Finding the biaxial strain in the (100) plane that gives Ta3NbO10 (Cm) a target band gap

At what biaxial strain in the (100) plane does Ta3NbO10 (Cm) reach a band gap of 2.24 eV, to within 0.02 eV? To find out, we run RPBE calculations in SIESTA at several settings. Before these calculations, the crystal structures had been relaxed with PBEsol. Only the following settings are available for runs: -1.5, -0.75, 0, +0.75 and +1.5 %.

The first run, at 0 %, gives 1.86 eV. Too low so far. A second run at +1.5 % will show which direction to take, and it gives 1.84 eV. Wrong direction. On the other side, at -1.5 %, the run gives 2.23 eV. That is close enough to 2.24 eV, and the search ends after three runs.

Every run so far appears in the table below, in the order in which it was made.

| strain (%) | band gap (eV) |
|---|---|
| 0 | 1.86 |
| 1.5 | 1.84 |
| -1.5 | 2.23 |